This section determines the biaxial strain in the (001) plane at which the in-plane stress of Li2AlGaO4 (C222_1) equals −2.31 GPa to within 0.20 GPa, using SevenNet-0+D3(BJ) calculations in SevenNet. The set of settings at which runs are possible is limited to -2, -1, +1 and +2 %.

Starting at +2 %, the calculation returns 2.62 GPa. The current value is too high. It is known that more stretching needs more tensile stress. The search therefore moves to +1 %, which yields 1.28 GPa.

Linear estimation from the last two results places the target near −1.7 %. The closest setting available is −2 %, where the value is −2.31 GPa. The result is within the tolerance, so the search is complete after three runs.